The question here is which of 12 crystals of three elements has a minimum direct gap of 1.00 eV, within 0.10 eV. The minimum direct gap is calculated with PBEsol in GPAW 26.7.0, one candidate at a time. The structures used here come from an earlier relaxation with PBE, not with the method used for these values. The mean atomic mass of each candidate is already known and is listed below.

| candidate | mean atomic mass (u) |
|---|---|
| HfSn3S8 (R-3m) | 65.9 |
| SiGe3O8 (C2) | 31.2 |
| Zn3PbTe4 (P3m1) | 114.2 |
| CsFeS2 (Immm) | 63.2 |
| Pb3Te2Se (P-3m1) | 159.3 |
| AlCuO2 (R-3m) | 30.6 |
| Al3BN4 (Pm) | 18.5 |
| Al3Ga2Sb5 (Cm) | 82.9 |
| SiPSe3 (P2_1/c) | 59.2 |
| Al2SbAs (P3m1) | 62.7 |
| In2SeS (Pmn2_1) | 85.2 |
| BiSbTe3 (Cc) | 142.7 |

For crystals of three elements, earlier results suggest that the mean atomic mass and the minimum direct gap mostly move in opposite directions: a higher mean atomic mass tends to mean a smaller minimum direct gap. I chose the candidates with this in mind. The first calculation, for Al3BN4, gave 4.13 eV. The value is too high, so the next choice was Zn3PbTe4, whose mean atomic mass is higher at 114.2 u. It came out at 1.07 eV. That matches the target of 1.00 eV within the tolerance, so this is the crystal I was looking for. It took two runs to find it.